At which strain along [001] under uniaxial stress does the density of KTaO3 (cubic perovskite) come to 7.18 g/cm³, within 0.01 g/cm³? This is determined from PBEsol calculations carried out in CP2K 2026.2. The set of settings at which runs are possible is limited to -4.5, -3, -1.5 and 0 %.

A first calculation at 0 % gives 7.10 g/cm³.

The current value is too low. It is known that stretching a crystal usually lowers its density. The search therefore moves to -1.5 %, which yields 7.18 g/cm³.

The target, 7.18 g/cm³, is thus reached within the tolerance after two runs.